Finding the strain along [111] under uniaxial stress at which FeCo (CsCl type) reaches a target density

Target: a density of 8.376 g/cm³ for FeCo (CsCl type), within 0.007 g/cm³. Setting to vary: strain along [111] under uniaxial stress. Each value is calculated with EAM in LAMMPS 22 Jul 2025. The setting is limited to a fixed set. It can take 0, +1, +2 and +3 %, and nothing in between.

The search begins at +2 %, where the value is 8.288 g/cm³. The current result is too low. We know that stretching a crystal usually lowers its density. So we move to +1 %. The result there is 8.333 g/cm³. The linear estimate from the last two runs is about 0.0 %. We take 0 %, the closest available setting. The result is 8.380 g/cm³. The result lies within the tolerance, so the search is over.